We searched for the share of S replaced by Se that brought the formation energy of ZrTiS6 (Pm) to -1.2444 eV/atom, within 0.0070 eV/atom, using r2SCAN+D3(BJ) calculations in the unnamed code. Runs were limited to 0, 33.3, 50, 83.3 and 100 %, and the answer was sought among these settings only.

The first run, at 50 %, gave -1.2273 eV/atom. This came out too high, but one run alone did not show the direction, so a second run followed at 100 %, giving -1.0955 eV/atom. Since the last step had moved away from the target, the next run was at 33.3 %, on the opposite side. The result was -1.2621 eV/atom. We found no available setting that gave -1.2444 eV/atom within the tolerance. The target fell between the results of the adjacent settings 33.3 % and 50 %, with 50 % the closer at -1.2273 eV/atom. A linear estimate put the crossing near 42 %.